Selecting from crystals that contain tellurium a crystal of given maximum zone-centre phonon frequency without LO shift

Which of 13 crystals that contain tellurium has a maximum zone-centre phonon frequency without LO shift of 179 cm⁻¹, within 7 cm⁻¹? Calculations with PET-OMAD-S in UPET 0.3.1 answer this, one candidate at a time. The mean atomic mass is already known for every candidate and is listed in the table below.

```
candidate    structure  mean atomic mass (u)
Hg6Te3SeS2        Pmmm                144.12
Mg4TeSe2S         P3m1                 51.85
Cd8Te6SeS         Pmm2                110.99
NbCu3Te4         I-42m                 99.24
ZrSiTe          P4/nmm                 82.30
CdTe          wurtzite                120.00
Cd6TeSe3S2          C2                 91.92
Hg2PbTe2Se        Imm2                157.09
Ag2HgSnTe3S         Cc                118.74
HgTe         rock salt                164.09
InCuTe2          I-42d                108.39
MgIn4CdTe8       F-43m                115.49
Sc2TeS2           Immm                 56.33
```

Earlier results for crystals that contain tellurium show that those with a higher mean atomic mass mostly have a lower maximum zone-centre phonon frequency without LO shift. This guides the choice among the candidates. The search starts with MgIn4CdTe8, and the result is 229 cm⁻¹. Since the result exceeds the target, we turn to a higher mean atomic mass and take Hg6Te3SeS2, with 144.12 u, which gives 180 cm⁻¹. With this value inside the tolerance, the crystal in question has been found.